### Worked example: choosing among crystals of space group I-42m by formation energy

In this exercise we search among 11 crystals of space group I-42m for one whose formation energy is -2.49 eV/atom within 0.10 eV/atom. Each candidate is calculated in turn with PBEsol in Quantum ESPRESSO. Each candidate is listed below together with its mean atomic mass, which is known beforehand.

| candidate | mean atomic mass (u) |
|---|---|
| LaTi2FeO6 | 39 |
| Na2CaSiO4 | 22 |
| Zr2HfTaO8 | 56 |
| Zr3GeO8 | 40 |
| ZnAu2SnSe4 | 112 |
| HfCu2HgS4 | 79 |
| Mn4CoNiCu2Sb4 | 79 |
| Na2CdSnS4 | 51 |
| SrCaPb2Se6 | 102 |
| Zr3HfS8 | 59 |
| Al2GaInN4 | 37 |

Earlier results give a useful hint here. For crystals of space group I-42m, a higher mean atomic mass mostly goes together with a higher formation energy, so we can use the mean atomic mass of each candidate to guide the choice.

1. We start with Zr3HfS8, for which the calculation gives -1.42 eV/atom.
2. Since the result is too high, we choose Al2GaInN4, whose mean atomic mass of 37 u is lower. The calculation gives -0.87 eV/atom.
3. The result for Al2GaInN4 moved away from the target, against the rule of thumb, so the mean atomic mass is not all that counts. We continue the search. We are above the target and therefore move to a lower mean atomic mass. For Na2CaSiO4, at 22 u, we find -2.47 eV/atom.

This crystal is therefore the one we were looking for.